Which of 10 crystals of space group Fd-3m that contain oxygen comes to a minimum direct gap of 1.659 eV, within 0.100 eV, is found by calculating the candidates one after another with PBEsol in Quantum ESPRESSO. Here is the volume per atom for each candidate, as found in earlier calculations.

| candidate | volume per atom (Å³) |
|---|---|
| Ta2Hg2O7 | 13.04 |
| KAlO2 | 16.07 |
| Ca2Nb2O7 | 12.80 |
| Co3O4 | 9.08 |
| Ta2Cd2O7 | 12.71 |
| Ta2Zn2O7 | 11.94 |
| La2Zr2O7 | 14.08 |
| AlTlO2 | 16.02 |
| CsAlO2 | 16.73 |
| Ta2Sn2O7 | 13.56 |

For crystals of space group Fd-3m that contain oxygen, earlier results suggest a useful rule: where the volume per atom is larger, the minimum direct gap is mostly larger too. This helps decide which candidate to try.

The calculation for Ta2Hg2O7, the first candidate, gives 1.011 eV.

This is too low, so the next candidate should have a larger volume per atom: La2Zr2O7, with 14.08 Å³. It gives 3.870 eV.

Following a straight line through the latest pair of results gives a volume per atom of about 13.28 Å³. At 13.56 Å³, Ta2Sn2O7 is the closest candidate left, and it gives 1.614 eV.

With this, the target of 1.659 eV is met within the tolerance, and the search among the crystals is over.